**Biaxial strain in the (10-10) plane as a control of the minimum direct gap in Al3Ga2InN6 (P3m1)**

At which biaxial strain in the (10-10) plane does the minimum direct gap of Al3Ga2InN6 (P3m1) come to 3.20 eV, within 0.01 eV? We answer this with PBE0 calculations in VASP 6.6.1. The calculations start from structures previously relaxed with PBE. Calculations are available only at -2.4, -1.6, -0.8 and 0 %.

The calculation at 0 %, the starting point, gives 3.12 eV. At the extreme setting the first result was too low, which leaves settings on one side only. The next run, at -1.6 %, gave 3.20 eV. The value of 3.20 eV at -1.6 % meets the target. In total, two runs were needed.